Among 13 crystals that contain aluminium, we look for a band gap of 1.6 eV, allowing a tolerance of 0.1 eV. The band gap is computed with r2SCAN in VASP, one candidate at a time. The calculations start from structures that had been relaxed with PBEsol. As a guide, the known values of the mean atomic mass are listed below for each candidate.

<table>
<tr><th>candidate</th><th>mean atomic mass (u)</th></tr>
<tr><td>LiAl4Cu3O8 (C2)</td><td>27.09</td></tr>
<tr><td>Sc4AlInN6 (C2/m)</td><td>33.81</td></tr>
<tr><td>Al2In2SbAs3 (C2)</td><td>78.77</td></tr>
<tr><td>Al2GaBN4 (P3m1)</td><td>23.82</td></tr>
<tr><td>AlNi2Cu (Pmm2)</td><td>51.98</td></tr>
<tr><td>AlAuSn2 (P-3m1)</td><td>115.34</td></tr>
<tr><td>VAlO4 (I4_1/a)</td><td>23.65</td></tr>
<tr><td>Al2AsP (Ima2)</td><td>39.96</td></tr>
<tr><td>AlGaInP3 (Imm2)</td><td>50.74</td></tr>
<tr><td>Sr6AlInN6 (P-6)</td><td>53.68</td></tr>
<tr><td>AlRuBi2O6 (R-3)</td><td>64.20</td></tr>
<tr><td>Al4NiCuIr2 (Cmmm)</td><td>76.83</td></tr>
<tr><td>Al6PN5 (P3m1)</td><td>21.91</td></tr>
</table>

Among crystals that contain aluminium, a higher mean atomic mass has mostly gone together with a smaller band gap in earlier results, and the choice of candidates is guided by this.

We start with Sr6AlInN6, which gives 0.8 eV. The value falls short of the target, so we turn to a lower mean atomic mass and calculate Sc4AlInN6 (33.81 u), which yields 1.4 eV. A straight line through the last two results puts the target at a mean atomic mass of about 27.19 u. Of the crystals left, LiAl4Cu3O8 comes nearest, with 27.09 u, and gives 1.6 eV. This crystal is therefore the one that was sought, and the search ends after three runs.